**A target Young's modulus among crystals that contain selenium**

The aim is to find, among 14 crystals that contain selenium, one with a Young's modulus of 88.98 GPa, to within 2.00 GPa. The Young's modulus is calculated with Stillinger-Weber in LAMMPS, one candidate at a time.

For each candidate, the mean nearest-neighbour distance from earlier calculations is as follows.

| candidate | structure | mean nearest-neighbour distance (Å) |
|---|---|---|
| Zn3CdTe3Se | Pmm2 | 2.575 |
| Hg6TeSeS4 | P3m1 | 2.563 |
| Zn5CdSe2S4 | Cm | 2.390 |
| Zn2Hg4Te3Se3 | Pm | 2.601 |
| Hg6Te4SeS | C222 | 2.684 |
| CdHgTeSe | R3m | 2.673 |
| Zn4Hg4TeSe3S4 | P3m1 | 2.440 |
| ZnCdHgSe3 | C222_1 | 2.548 |
| Hg2SeS | P6_3mc | 2.561 |
| Cd5HgSe2S4 | P3m1 | 2.540 |
| Zn5Cd2Se7 | R3m | 2.471 |
| Hg5Se2S3 | I-4m2 | 2.567 |
| Zn3HgTeSe3 | Cm | 2.509 |
| Zn5TeSe3S | Imm2 | 2.457 |

Among crystals that contain selenium, a larger mean nearest-neighbour distance has mostly gone with a lower Young's modulus in earlier results. The choice follows this.

Candidate one is Zn5Cd2Se7: 76.56 GPa. Below target. Next is Zn5CdSe2S4, whose mean nearest-neighbour distance is smaller, at 2.390 Å. It returns 87.84 GPa. This crystal is the one sought, and the search ends.